## Pressure as a means of setting the band gap of YP (zinc blende)

This study seeks the pressure that brings the band gap of YP (zinc blende) to 1.68 eV, within 0.01 eV, by means of PBE calculations with the unnamed code. Calculations could be carried out only at -2, -1, 0, 0.9, 2.1, 4.5, 9, 15, 22.5 and 30 GPa.

The search starts at 2.1 GPa and returns 1.61 eV.

Because the value is too low and one run alone does not reveal which way to proceed, a second calculation at 0.9 GPa is carried out. It returns 1.63 eV.

A linear estimate from the last two runs gives about -2.10 GPa. The nearest setting that can be used is -2 GPa, yielding 1.68 eV.

The value thus meets the target of 1.68 eV within the stated tolerance, and the search ends here after three runs.